**Screening of crystals of space group P2/m by maximum zone-centre phonon frequency without LO shift**

The task is to find which of 11 crystals of space group P2/m has a maximum zone-centre phonon frequency without LO shift of 374 cm⁻¹, within 10 cm⁻¹. The maximum zone-centre phonon frequency without LO shift is calculated for one candidate at a time with SevenNet-l3i5 in SevenNet. As a guide, the mean atomic mass of each candidate is tabulated below.

| candidate | mean atomic mass (u) |
|---|---|
| ZnHgPb6Te8 | 158.12 |
| HfCu4SnO8 | 48.53 |
| Bi4S3O3 | 98.01 |
| CoNiRu2 | 79.94 |
| FeCo2Pd | 70.03 |
| Al4Co3Ni2Ru3 | 58.78 |
| CoNi2IrSi8 | 49.43 |
| FeCo2Ni | 58.10 |
| FeCo2Pt | 92.20 |
| HfTiCr2N4 | 48.30 |
| TaNb3O8 | 48.97 |

In earlier work on crystals of space group P2/m, crystals with a higher mean atomic mass have mostly shown a lower maximum zone-centre phonon frequency without LO shift. The next candidate is chosen with this in mind.

Starting with HfTiCr2N4, the result was 535 cm⁻¹.

As the value is too high, the search moved to a higher mean atomic mass, choosing CoNiRu2 (79.94 u). The calculation gave 282 cm⁻¹.

The straight line through the two latest results met the target at a mean atomic mass of about 68.43 u, and FeCo2Pd, at 70.03 u, was the nearest candidate left. It gave 270 cm⁻¹.

The rule of thumb did not hold for FeCo2Pd, whose result lies further from the target. The mean atomic mass alone is not decisive, so the search proceeds. As the value is too low, the search moved to a lower mean atomic mass, choosing HfCu4SnO8 (48.53 u). The calculation gave 678 cm⁻¹.

A linear estimate from the last two results placed the target at a mean atomic mass of about 64.55 u. The nearest candidate left was Al4Co3Ni2Ru3 (58.78 u), which gave 374 cm⁻¹.

This identifies the crystal in question, and no further candidates were examined.